The question was which of 10 crystals of space group P4/nmm that contain chlorine comes to a mean nearest-neighbour distance of 2.65 Å, within 0.01 Å. I calculated the mean nearest-neighbour distance one candidate at a time with PET-OMAD-S in UPET 0.3.1.

The mean atomic mass was known beforehand for all candidates, and I have listed it in the table below.

| candidate | mean atomic mass (u) |
|---|---|
| LaClO | 63 |
| PbHCl | 81 |
| BaICl | 100 |
| BaClF | 64 |
| PbClF | 87 |
| CaClF | 32 |
| SrHCl | 41 |
| BaHCl | 58 |
| PbBrCl | 108 |
| SrClF | 47 |

In earlier results for crystals of space group P4/nmm that contain chlorine, the ones with a higher mean atomic mass mostly have a larger mean nearest-neighbour distance too, so I picked candidates with that in mind. To begin with I took BaHCl, which gave 2.81 Å. This was too high, which called for a lower mean atomic mass. I chose SrHCl at 41 u, and the result was 2.65 Å. That matches 2.65 Å, so this crystal is the one the search was after.